The aim is to find the strain along [0001] under uniaxial stress at which Mg3Zn2O5 (R-3m) has a mean nearest-neighbour distance of 2.1157 Å, within 0.0009 Å. Each run is a rigid-ion Morse calculation in LAMMPS. The available settings are -1.5, 0, +1.5 and +3 %, and no others can be run.

Starting at 0 %, the calculation gives 2.1034 Å. So far the result is too low. It is known that stretching a crystal usually moves its atoms apart. This points to +1.5 % as the next setting, which gives 2.1092 Å. A straight line through the last two runs reaches the target at about +3.2 %. The nearest available setting is +3 %, which gives 2.1156 Å. This result is close enough to the target, so no further run is needed.

Below is a summary of all the runs, kept in the order in which they were done.

```
strain (%)  mean nearest-neighbour distance (Å)
0                                        2.1034
1.5                                      2.1092
3                                        2.1156
```